Worked exercise: using LDA in VASP, determine the strain along [0001] under uniaxial stress for which the uniaxial stress of SiGe3 (P-6m2) equals 2.498 GPa to within 0.500 GPa. Only the settings -3, -1.5, +1.5 and +3 % can be computed. Intermediate values are not available.

We begin at −1.5 % and obtain −2.489 GPa. Our value is too low at this stage. Since more stretching needs more tensile stress, the next setting to try is +1.5 %, and it gives 2.325 GPa. This meets the target of 2.498 GPa within the tolerance, and the search ends after two runs.